Using VASP 6.6.1 at the PBE level, we looked for a crystal among 15 crystals of space group P-6 that contain phosphorus whose formation energy is -0.183 eV/atom, within 0.040 eV/atom, one calculation at a time.

Previous calculations provide the mean nearest-neighbour distance for every candidate, listed below.

```
candidate   mean nearest-neighbour distance (Å)
Ca3Ag3SbP2                                2.822
Mn3Co3As2P                                2.325
GaNi6SnP                                  2.334
Ca3Hg3As2P                                2.974
Ge3Sn3P5N3                                2.167
ScRh6AsP3                                 2.348
Ta2NbP3                                   2.440
Ba3Hg3As2P                                3.181
ScIr6AsP3                                 2.339
Ge3Sn3P2N6                                1.992
Mg3Hg3As2P                                2.800
Ca3Ag3BiP2                                2.838
Ge3Sn3P6N2                                2.156
Fe6As2P                                   2.300
Ca3Ag3AsP2                                2.784
```

The choice is guided by earlier results for crystals of space group P-6 that contain phosphorus: in these, a larger mean nearest-neighbour distance usually comes with a lower formation energy. Starting with Ca3Ag3BiP2, we obtain -0.662 eV/atom. That is too low, so next is a crystal with a smaller mean nearest-neighbour distance: Ta2NbP3, at 2.440 Å. It gives -0.404 eV/atom. A straight line through the last two results puts the target at a mean nearest-neighbour distance of about 2.099 Å. Of those left, Ge3Sn3P6N2 comes nearest (2.156 Å), and it gives 0.100 eV/atom. From the last two runs, a linear estimate points to a mean nearest-neighbour distance of about 2.315 Å. Mn3Co3As2P, with 2.325 Å, is closest among the rest and yields -0.381 eV/atom. A linear estimate from the last two points suggests a mean nearest-neighbour distance near 2.255 Å. The closest remaining candidate is Fe6As2P, at 2.300 Å, giving -0.198 eV/atom. This meets the target of -0.183 eV/atom, so it is the crystal in question.